**Minimum direct gap of GaN5O14 (I-4) versus pressure: search for a target value**

The minimum direct gap of GaN5O14 (I-4) should reach 1.548 eV, within 0.020 eV. The pressure needed for this is found by LDA calculations in GPAW 26.7.0. The crystal structures were relaxed beforehand with r2SCAN+D3(BJ). Runs can be made at 0, 1.5, 3 and 4.5 GPa and at no other settings.

Starting at 3 GPa, the result is 1.679 eV. This lies above the target. To find the direction, a second run is made at 4.5 GPa, which gives 1.779 eV.

A straight line through the last two runs reaches the target at about 1.0 GPa. The nearest available setting, 1.5 GPa, gives 1.541 eV. The result meets the target of 1.548 eV within tolerance, so the search stops here, after three runs.